Goal: find the pressure at which the minimum direct gap of AlB2N3 (Cmcm) reaches 2.648 eV, within 0.010 eV. Calculations with rev-vdW-DF2 in VASP answer this. Possible settings: 0, 2, 4 and 8 GPa only.

First run at 2 GPa gives 2.740 eV. That is too high, and one run does not show which way to go, so a second run is made at 4 GPa. It gives 2.812 eV. A straight line through the last two runs reaches the target at about -0.6 GPa. The nearest available setting is 0 GPa, which gives 2.650 eV. The search ends with this run, as the result lies within the tolerance.